Using VASP 6.6.1 with PBE, I determine at which biaxial strain in the (001) plane the density of CdZnS2 (P-4m2) is 4.48 g/cm³, to within 0.01 g/cm³. I can run the calculations only at the following settings: -4.5, -3, -1.5 and 0 %.

I start at -1.5 %. The result is 4.42 g/cm³. So far the value is too low. It is known that stretching a crystal usually lowers its density. I therefore choose -4.5 % as the next setting and obtain 4.54 g/cm³. From a straight line through the last two results, I expect the target near -3.0 %. At -3 %, the nearest setting I can use, the result is 4.48 g/cm³. This is close enough to 4.48 g/cm³, so no further run is needed.

I list the complete sequence of runs below, in the order in which I performed them.

```
strain (%),density (g/cm³)
-1.5,4.42
-4.5,4.54
-3,4.48
```